This search fixes the share of S replaced by Se for which Cd2HgS3 (P3m1) reaches a formation energy of −0.450 eV/atom, give or take 0.001 eV/atom. Calculations: PBEsol, the unnamed code. The only settings we can calculate are 0, 16.7, 66.7, 83.3 and 100 %.

We begin with 83.3 %, which yields −0.454 eV/atom. That is too low, and one run does not show which way to go. A second run at 16.7 % gives −0.478 eV/atom. From the last two runs a straight line gives roughly 94 %. We take 100 % as the nearest setting. Result: −0.447 eV/atom. The search ends here without a setting that fits. Results for 83.3 % and 100 % lie on either side of −0.450 eV/atom, and neither is close enough. Of the two, 100 % is closest, giving −0.447 eV/atom. Interpolating linearly between them gives about 93 %.

All runs so far appear here in order:

| share replaced (%) | formation energy (eV/atom) |
|---|---|
| 83.3 | −0.454 |
| 16.7 | −0.478 |
| 100 | −0.447 |